## Setting the volume per atom of AlAgTe2 (I-42d) through the strain along [110] under uniaxial stress

We search for the strain along [110] under uniaxial stress that brings the volume per atom of AlAgTe2 (I-42d) to 30.574 Å³ ± 0.020 Å³. All runs use r2SCAN+SOC in the unnamed code. The available settings are -1.6, -0.8, 0, +0.8 and +1.6 %. No other settings can be run.

First run: 0 %, giving 30.742 Å³. The value so far is too high. Since stretching a crystal usually gives it more volume, the next setting is -1.6 %. It gives 30.576 Å³. This is within the tolerance, so the search ends.